For W3MoSe4S4 (Pm), the lattice parameter b depends on the share of Se replaced by Te. We look for the setting that gives 3.323 Å, within 0.006 Å, using rev-vdW-DF2 in CP2K 2026.2. Only a fixed set of settings can be run: 0, 25, 50, 75 and 100 %.

We start at 0 %. The result is 3.241 Å. The opening run, at one extreme of the settings, fell short of the target. Because of this, only settings on one side are left. We try 25 % next and obtain 3.275 Å. From the last two points, a straight line predicts the target at roughly 60 %. At 50 %, the nearest available setting, we get 3.306 Å. The last two runs define a straight line. It meets the target at about 64 %, so we take the nearest setting, 75 %. The result is 3.338 Å. We have now tried 50 % and 75 %, which sit next to each other among the settings. Their results lie on either side of 3.323 Å, but neither is close enough. The best we can report is 75 %, with 3.338 Å. A straight line between the two points meets the target at roughly 63 %.